A target minimum direct gap of 4.829 eV for Na6BrCl5 (Cmmm), within 0.004 eV, is approached by varying the biaxial strain in the (010) plane, with each run computed using rev-vdW-DF2 in CP2K. The search was confined to the discrete settings -1.5, -1, -0.5 and 0 %.

An initial run at -0.5 % yields 4.773 eV. As this value lies below the target and the direction of change is not yet known, a second run is performed at 0 %, giving 4.746 eV.

Linear estimation based on the last two runs gives a setting of about -1.54 %. The run at -1.5 %, the closest available, results in 4.829 eV. The result falls within the tolerance, and the search was terminated at this point.